## How the volume per atom of Co2MoB4 (Immm) responds to strain along [001] under uniaxial stress

We seek the strain along [001] under uniaxial stress for which the volume per atom of Co2MoB4 (Immm) equals 8.20 Å³ within 0.01 Å³. The calculations are done with PBE using VASP 6.6.1. Runs were possible only at the settings -3, -2, -1 and 0 %.

The first run, at 0 %, gives 8.24 Å³. The value obtained so far is too high. Since stretching a crystal usually gives it more volume, the search moves to -2 %. This run gives 8.16 Å³.

By a linear estimate, the target lies at roughly -1.0 %. The run is made at -1 %, the nearest available setting. It returns 8.20 Å³. The result falls within the tolerance. In total, the search took three runs.

All runs are collected in the following table. They appear in the order in which they were carried out.

```
strain (%)	volume per atom (Å³)
0	8.24
-2	8.16
-1	8.20
```